We now use LAMMPS 22 Jul 2025 and Tersoff to find out at what biaxial strain in the (0001) plane the volume per atom of Si3Ge (P3m1) comes to 21.39 Å³, allowing a tolerance of 0.07 Å³. Only the following settings are available for the runs: -2.4, -1.2, 0, +1.2 and +2.4 %.

The first run, at 0 %, gives 20.64 Å³. With the value currently too low, we can use the fact that stretching a crystal usually gives it more volume. This points us to +2.4 %, which gives 21.40 Å³. This is within the tolerance, so the search ends here. If we interpolate between runs, the value would be exactly 21.39 Å³ at roughly +2.37 %.